The question is at which thickness of a hydrogen-capped film with (100) faces the minimum direct gap of SiGe (Pmma) reaches 2.9 eV, within 0.1 eV. I answer it with HSEsol calculations in VASP. For the structures, I used those obtained earlier by relaxation with PBEsol. I can run the calculations only at the following settings: 3.9, 5.9, 7.9 and 9.8 Å.

At 9.8 Å, the first calculation yields 1.7 eV. The first run, at the extreme end of the available settings, gave a result that was too low, so only the settings on one side of it remain. I continue with 5.9 Å, which gives 2.2 eV. The last change was correct in direction but insufficient. The run at 3.9 Å gives 2.9 eV. This is within the tolerance, so I stop here.